The target was a density of 6.799 g/cm³ for AuTe2I (Pmma), within 0.060 g/cm³, reached by varying the share of Te replaced by P. The calculations used PBEsol in VASP. Runs were possible only at 0, 25, 50, 75 and 100 %.

At 50 %, the first run gave 7.464 g/cm³. Too high, but one point did not fix the direction. A second run at 0 % gave 8.048 g/cm³. The last step went the wrong way, so the next run was at 75 %, on the other side. It gave 7.174 g/cm³. Since the last step had not gone far enough, the search continued to 100 %, which gave 6.823 g/cm³. That met the target of 6.799 g/cm³ within the tolerance, which closed the search.